## Searching among crystals that contain aluminium for a chosen maximum zone-centre phonon frequency without LO shift

We go through 8 crystals that contain aluminium one at a time, computing the maximum zone-centre phonon frequency without LO shift with PBE+D3(BJ) in SIESTA, until one lands within 20.0 cm⁻¹ of 319.1 cm⁻¹. Earlier calculations give the bulk modulus for each candidate, listed in the table below.

| candidate | structure | bulk modulus (GPa) |
|---|---|---|
| Al2SbAs | P3m1 | 61.63 |
| AlP | zinc blende | 85.60 |
| AlInBiAs | R3m | 48.24 |
| AlGa3In2Sb6 | P3m1 | 46.91 |
| Al2AsP | R3m | 78.16 |
| ZnAl2SnO6 | P-3m1 | 111.08 |
| AlGa2In2Sb5 | Imm2 | 45.79 |
| AlGaIn2O6 | P-6m2 | 172.54 |

Among crystals that contain aluminium, a higher bulk modulus mostly goes with a higher maximum zone-centre phonon frequency without LO shift, according to earlier results. The search uses this to pick candidates.

1. The calculation for AlP, our first pick, gives 449.8 cm⁻¹.
2. Too high. We pick Al2SbAs with a lower bulk modulus of 61.63 GPa and obtain 364.2 cm⁻¹.
3. From the last two results, a straight line places the target at a bulk modulus of about 49.00 GPa. AlInBiAs, with 48.24 GPa, lies closest and yields 347.4 cm⁻¹.
4. Since the value is too high, we try AlGa2In2Sb5, which has a lower bulk modulus (45.79 GPa). Result: 310.8 cm⁻¹.

That matches 319.1 cm⁻¹, and the search ends with this crystal after four runs.